Calculations at the Stillinger-Weber level in LAMMPS are used here to find at which strain along [110] under uniaxial stress the volume per atom of HgZnTe2 (P-4m2) equals 30.87 Å³, within 0.01 Å³. For now, the runs are limited to the settings -2.25, -1.5, -0.75 and 0 %.

The first run, at 0 %, gives 30.92 Å³.

At present the value is too high. Physics tells us that stretching a crystal usually gives it more volume, so −0.75 % comes next. Its result is 30.86 Å³.

The search is complete after two runs, since the value meets the tolerance.

Exactly 30.87 Å³ would correspond to about −0.625 %, interpolated between the runs.